### Searching among crystals of space group I4/mcm for a given volume per atom

Which of 11 crystals of space group I4/mcm has a volume per atom of 18.0 Å³, within 0.7 Å³? The volume per atom is calculated with PBEsol in SIESTA, one candidate at a time. The candidates and their known mean atomic mass are as follows:

```
candidate	mean atomic mass (u)
RbInTe2	114
In2Ni	96
ScAlO3	24
ScGaO3	33
CaMoO3	37
Ta2B	124
KN3	20
SrZrO3	45
CsAgF3	60
ScInO3	42
TlSe	142
```

Earlier results for crystals of space group I4/mcm show that those with a higher mean atomic mass mostly have a larger volume per atom. This guides the choice.

First comes SrZrO3, which gives 13.7 Å³. The value is too low, so CsAgF3 is tried next for its higher mean atomic mass of 60 u. It gives 17.2 Å³. That is too low, so a crystal with a higher mean atomic mass comes next: RbInTe2, with 114 u. It gives 35.5 Å³. This is more than the target, which points toward a lower mean atomic mass. In2Ni, with 96 u, gives 18.2 Å³. The search therefore ends here with the crystal sought.